**Finding the strain along [010] under uniaxial stress at which Cd4TeSe2S (Pmm2) reaches a given uniaxial stress**

Here it is shown how the strain along [010] under uniaxial stress can be found at which the uniaxial stress of Cd4TeSe2S (Pmm2) equals −0.7 GPa to within 0.1 GPa. Each run is a calculation with Stillinger-Weber in LAMMPS. It should be kept in mind that runs are possible at -2, -1, +1 and +2 % and at no other settings.

At +1 %, the first run gives 0.7 GPa. So far the result is too high. It is known that more stretching needs more tensile stress. Accordingly, −2 % is tried next, and −1.4 GPa is obtained.

From the last two runs, a straight line gives about −1.0 % for the target. The closest available setting, −1 %, is chosen, and −0.7 GPa is found. The value of −0.7 GPa found at −1 % lies within the tolerance, so the search is finished after three runs.